The search asks which of 9 crystals that contain oxygen has a minimum direct gap of 2.90 eV, within 0.08 eV. The minimum direct gap is calculated with HSE06 in VASP, one candidate at a time. The calculations start from crystal structures that had previously been relaxed with r2SCAN.

For every candidate, the mean atomic mass is known in advance and is listed in the following table.

| candidate | mean atomic mass (u) |
|---|---|
| W3MoO12 (P4mm) | 52 |
| Sc2AlInO6 (P-6m2) | 33 |
| CaZrAl2O6 (R32) | 28 |
| Tl3AsO3 (R3m) | 105 |
| CsIO3 (R3m) | 62 |
| KLaZr2O6 (P4/mmm) | 46 |
| TaNb2AsO10 (Amm2) | 43 |
| Ba2TiPbO6 (Fm-3m) | 63 |
| Ta3NbO10 (Cm) | 57 |

Among crystals that contain oxygen, earlier results indicate that a higher mean atomic mass mostly goes with a smaller minimum direct gap, so the search was steered by the mean atomic mass of each candidate.

A first calculation, for Tl3AsO3, returns 2.76 eV. The value falls short, so Ba2TiPbO6 is calculated next, as its mean atomic mass of 63 u is lower. This gives 2.90 eV. That result matches the target of 2.90 eV, so this crystal is the one that was sought.